To find the strain along [001] under uniaxial stress at which ZnSnP2 (I-42d) has a minimum direct gap of 1.82 eV (within 0.01 eV), I ran MVS calculations in VASP. All geometries come from an earlier relaxation with HSE06. The set of possible settings is fixed: -0.8, 0, +0.8 and +1.6 %.

A first calculation at +0.8 % returns 1.96 eV. Too high, and one result says nothing about the direction. The next run, at -0.8 %, gives 1.82 eV. That meets the target within the tolerance, and the search ends there.